At which thickness of a film with (110) faces the minimum direct gap of GaAs (zinc blende) comes to 1.3 eV, within 0.1 eV, is settled here by calculations with PBEsol in GPAW. Only the settings 4, 8, 12.1 and 16.1 Å were available for the runs.

A first run is made at 12.1 Å and gives 1.0 eV. One run does not reveal in which direction a higher value lies, so a second run is made at 8 Å. The result is 1.3 eV. This is within the tolerance, so the search ends here.